**Search among crystals that contain calcium for a given minimum direct gap**

The question here is which of 16 crystals that contain calcium has a minimum direct gap of 6.54 eV, within 0.20 eV. I calculated the minimum direct gap for one candidate at a time with HSE06@PBE in GPAW. All structures had first been relaxed using PBEsol.

The mean atomic mass of each candidate is already known and is listed below.

| candidate | mean atomic mass (u) |
|---|---|
| Ca2TeSe (R3m) | 71.68 |
| KCaBi (P4/nmm) | 96.05 |
| Ca3Nb4Pb3S16 (C2/m) | 62.55 |
| Cs2Ca2BrCl5 (Cmmm) | 60.31 |
| CaCd2P2 (P-3m1) | 65.37 |
| CaHfMoO6 (P312) | 45.61 |
| Ca4BiSbO (I4mm) | 72.44 |
| CaF2 (fluorite) | 26.02 |
| Ca3SbP (Pmm2) | 54.59 |
| SrCaSn (Pnma) | 82.14 |
| CaBe2N2 (P-3m1) | 17.22 |
| CaSbCN (R3m) | 46.96 |
| Ca2MgBi2H4O10 (P-1) | 36.13 |
| Ca2ZrSnO6 (Amm2) | 38.61 |
| CaCdC2O6 (R-3) | 27.25 |
| CaZnSeS (R3m) | 54.12 |

Earlier results for crystals that contain calcium show that those with a higher mean atomic mass mostly have a smaller minimum direct gap, and I used this to guide the choice.

I began with CaCd2P2, which gave 1.69 eV. This is too low, so I turned to a crystal with a lower mean atomic mass: CaF2, whose mean atomic mass is 26.02 u. It gave 9.79 eV. From the last two results, a linear estimate pointed to a mean atomic mass of about 41.81 u. Among the remaining candidates, Ca2ZrSnO6 was closest, with 38.61 u, and its result was 4.98 eV. I estimated the required mean atomic mass at about 34.53 u with a straight line through the last two points. Ca2MgBi2H4O10, at 36.13 u, was the closest match left and gave 3.14 eV. With Ca2MgBi2H4O10, the value moved away from the target instead of toward it, so the mean atomic mass cannot be the only factor. With the result too low, a lower mean atomic mass was called for, and CaCdC2O6 (27.25 u) came next, giving 6.35 eV. This crystal is the one that was sought, and the search ended after five runs.